ReMoTe2S2 (P3m1): the biaxial strain in the (0001) plane is sought at which the mean nearest-neighbour distance equals 2.501 Å within 0.001 Å. Runs use PBE+D3(BJ) in VASP. Runs are available only at -4.5, -3, -1.5 and 0 %.

First run, at 0 %: 2.506 Å. Current result: too high. Because stretching a crystal usually moves its atoms apart, the search moves to -1.5 %. Result: 2.500 Å. This meets the target of 2.501 Å within tolerance, so no further runs are needed.